Which of the 12 crystals that contain tin has a longitudinal speed of sound of 5.64 km/s, to within 0.09 km/s? The longitudinal speed of sound is calculated for one candidate at a time with PET-OMat-S in UPET. The mean atomic mass of each candidate is already known and is listed below.

| candidate | mean atomic mass (u) |
|---|---|
| HfSi2GeSn2N8 (Pm) | 46.91 |
| HfCuSn (P6_3/mmc) | 120.25 |
| MgSnN2 (R-3m) | 42.76 |
| IrSn (P6/mmm) | 155.47 |
| EuSnN2 (P3m1) | 74.67 |
| SnPbO3 (cubic perovskite) | 74.78 |
| LaRu3Sn2 (P6/mmm) | 113.26 |
| GeSn2C (P3m1) | 80.52 |
| Ca2SnPCl3 (P4/mmm) | 48.03 |
| Ge7Sn3 (R3m) | 86.45 |
| CoNiSn8 (C222) | 106.73 |
| Si5Sn2C (P-42m) | 48.73 |

The search draws on a trend seen in earlier results for crystals that contain tin, where a higher mean atomic mass mostly comes with a lower longitudinal speed of sound.

1. The search starts with Ge7Sn3. Its longitudinal speed of sound comes out at 3.99 km/s.
2. The last result is short of the target, so the search moves to MgSnN2, which has a lower mean atomic mass (42.76 u). It returns 6.92 km/s.
3. A linear estimate from the last two results suggests a mean atomic mass of roughly 61.85 u. The nearest remaining candidate is EuSnN2, at 74.67 u, which yields 4.01 km/s.
4. Drawing a straight line through the two most recent results points to a mean atomic mass near 56.80 u. We therefore try Si5Sn2C (48.73 u) and obtain 5.58 km/s.

With this result inside the tolerance, the crystal sought has been found.